### Matching a set value of maximum atomic spin moment in a screen of crystals that contain platinum

It was to be determined which of 10 crystals that contain platinum has a maximum atomic spin moment of 1.871 μB within 0.050 μB. Candidates were calculated one after the other using FLEUR at the PBE level. The calculations were based on structures relaxed in advance with PBEsol. The candidates are listed below together with their density of states near the Fermi level, taken from earlier calculations.

| candidate | DOS within 0.2 eV of the Fermi level (states/eV per atom) |
|---|---|
| FeNiPdPt (Pmmm) | 0.83 |
| Fe4Ni5Pt (P2/m) | 0.75 |
| Fe2Co3Pt3 (P4mm) | 0.78 |
| CoNi2Pt (P2/m) | 1.27 |
| CoNiPtRu (P4mm) | 1.42 |
| MnNi2Pt (R-3m) | 1.41 |
| FeCoNiPt (P2/m) | 0.85 |
| CoPt (NiAs type) | 1.00 |
| Co2Ni2Pt3Ru (P4mm) | 1.20 |
| Fe2CoPt (I4/mmm) | 1.01 |

The selection is guided by earlier results for crystals that contain platinum, in which a higher density of states near the Fermi level mostly went with a smaller maximum atomic spin moment.

1. The search was started with FeNiPdPt. Its maximum atomic spin moment was found to be 3.155 μB.
2. A result above the target was obtained, so Co2Ni2Pt3Ru was selected, having a higher density of states near the Fermi level of 1.20 states/eV per atom. The calculation gave 1.872 μB.

This crystal is therefore the one that was sought, and the search is ended.